At which pressure does the maximum zone-centre phonon frequency without LO shift of SnO2 (rutile) come to 753 cm⁻¹? The answer is found by calculations with PBEsol in VASP 6.6.1. A deviation of up to 2 cm⁻¹ is accepted. Calculations are restricted to the settings 0, 1.5, 3 and 6 GPa.

A first calculation is made at 0 GPa. It returns 733 cm⁻¹.

The first run used the setting at one end of the range, and its value is too low. Only settings on one side of it remain. The next run uses 3 GPa. It gives 752 cm⁻¹. The target of 753 cm⁻¹ is reached within the tolerance. The search stops after two runs.